For B6PN5 (P-6m2), we look for the pressure that gives a density of 2.466 g/cm³ within 0.020 g/cm³, using r2SCAN+D3(BJ) calculations in GPAW. We restrict the calculations to the settings 0, 2, 4 and 8 GPa, since the setup admits no others.

At 2 GPa, the first calculation yields 2.371 g/cm³. The current value is too low. Since pressure raises the density, the search moves to 8 GPa, which gives 2.584 g/cm³. Drawing a straight line through the last two results, we expect the target at about 4.7 GPa. The run at 4 GPa, the nearest setting, yields 2.455 g/cm³. The value falls within the tolerance. We stop the search.